Adjusting biaxial strain in the (010) plane to reach a set strain normal to the plane for In3Sn (Cmmm)

This section looks for the biaxial strain in the (010) plane at which the strain normal to the plane of In3Sn (Cmmm) is -0.76 %, within 0.20 %. All runs use PBE in the unnamed plane-wave code. Calculations can be carried out only at the following settings: -1.5, -0.75, +0.75 and +1.5 %.

The first run, at +1.5 %, gives -1.42 %.

Because a crystal that is stretched in a plane usually gets thinner across it, a value that is too low indicates which side to search next. The choice is +0.75 %, giving -0.68 %.

This is within the tolerance of the target, and the search ends.